For MgNi2Te3 (P6_322), the biaxial strain in the (0001) plane is sought at which the in-plane stress equals -0.81 GPa to within 0.20 GPa. The calculations employ PBEsol and were run in VASP 6.6.1. The available settings are limited to -1.6, -0.8, +0.8 and +1.6 %, and calculations at intermediate values are not possible.

The initial run was made at +0.8 % and produced 0.94 GPa. Because more stretching needs more tensile stress, a value that is too high indicates which side of the range to pursue. The run at -1.6 % was chosen on that basis and yields -1.87 GPa.

A straight line through the last two runs reaches the target at about -0.69 %. The nearest available setting is -0.8 %, which gave -0.93 GPa. The tolerance is met, and the search is accordingly closed.